Among 13 crystals that contain cadmium, which one has an elastic constant C11 of 62.09 GPa, to within 4.00 GPa? Candidates are calculated one after the other with SevenNet-l3i5 in SevenNet.

The mean nearest-neighbour distance of each candidate is known from earlier calculations and is listed below.

| candidate | structure | mean nearest-neighbour distance (Å) |
|---|---|---|
| Mn3ZnCd2Te6 | P312 | 2.9328 |
| MgCd3Se2S2 | R3m | 2.5906 |
| CdSnSb2 | R3m | 2.8403 |
| MgZnCd2O4 | P3m1 | 2.0522 |
| MgZn3Cd2O6 | R3 | 2.0280 |
| ZnCdO2 | R3m | 2.0513 |
| BaCd2BiSb | P3m1 | 3.0882 |
| Zn3CdSe2S2 | P3m1 | 2.4440 |
| GaCdBiTe | R3m | 2.7816 |
| YCd4AsO4 | P4/mmm | 2.3453 |
| AlInCdO4 | R3m | 2.0181 |
| Ga2Cd4O7 | P6_3/mmc | 2.1175 |
| CdSiAs2 | I-42d | 2.4655 |

Earlier results for crystals that contain cadmium show that those with a larger mean nearest-neighbour distance mostly have a lower elastic constant C11. This relation is used to guide the choice of candidates.

CdSiAs2 is taken as the first candidate. The calculated elastic constant C11 is 77.81 GPa. Being above the target, this result points to a crystal with a larger mean nearest-neighbour distance. MgCd3Se2S2, whose mean nearest-neighbour distance is 2.5906 Å, gives 73.50 GPa. The straight line through the two latest results reaches the target at a mean nearest-neighbour distance near 2.9218 Å. Mn3ZnCd2Te6, whose mean nearest-neighbour distance of 2.9328 Å is the closest among those left, gives 60.59 GPa. The value agrees with the target of 62.09 GPa within the tolerance, so this crystal is the one being looked for.